To find which of 9 crystals that contain arsenic has a longitudinal speed of sound of 4.383 km/s within 0.090 km/s, I calculated the longitudinal speed of sound for one candidate at a time with PET-OMAD-S in UPET 0.3.1. Previous calculations have already provided the mean nearest-neighbour distance of all candidates, as shown here:

```
candidate          mean nearest-neighbour distance (Å)
In4SbAs3 (P-43m)                                 2.671
In4BSb4As (R3m)                                  2.604
Al8AsP7 (Cm)                                     2.320
B2SbAs (P-4m2)                                   2.139
GaIn3SbAs2P (Pm)                                 2.533
Al5Sb4As (Cm)                                    2.600
GaIn5As3P3 (Cm)                                  2.519
LuAsO4 (I4_1/amd)                                1.817
Hf3Cu4As2 (P-62m)                                2.510
```

What helps in picking candidates is that, for crystals that contain arsenic, earlier results mostly pair a larger mean nearest-neighbour distance with a lower longitudinal speed of sound.

First up is GaIn3SbAs2P, with a longitudinal speed of sound of 4.023 km/s.

The result is below the target, so I moved to a crystal with a smaller mean nearest-neighbour distance, namely Hf3Cu4As2 (2.510 Å). That gives 4.354 km/s.

So this crystal is the one, found after two runs.